For PdTe2 (CdI2 type), the biaxial strain in the (0001) plane is sought at which the mean nearest-neighbour distance amounts to 2.725 Å, with a tolerance of 0.002 Å. Calculations with MACE-MPA-0 in MACE 0.3.16 serve to find it. The settings open to calculation are restricted to -2, -1, 0, +1 and +2 %.

The search is begun at +2 %, where 2.758 Å is obtained. Because the current result is too high and stretching a crystal usually moves its atoms apart, the search proceeds to 0 %. The value found there is 2.739 Å.

The last step went in the right direction but not far enough, so the next run is made at -1 %. It gives 2.731 Å. From a straight line through the two most recent results, the target is expected at about -1.7 %. At -2 %, the closest setting available, 2.724 Å is obtained. Since this falls within the tolerance, the search is complete, four runs having been made.